Search over biaxial strain in the (001) plane for a chosen mean nearest-neighbour distance of SrSnO3 (P4/mbm)

This entry records a search over biaxial strain in the (001) plane for SrSnO3 (P4/mbm). The target is a mean nearest-neighbour distance of 2.1836 Å, within 0.0009 Å, and each run is a PBE calculation in VASP 6.6.1. The available runs cover -2.25, -1.5, -0.75 and 0 % and nothing in between.

At 0 % the result is 2.1903 Å.

With the value too high, I used what is known from physics: stretching a crystal usually moves its atoms apart. That pointed me to -0.75 %, and the run gave 2.1837 Å.

That is within the tolerance, so I ended the search here after two runs.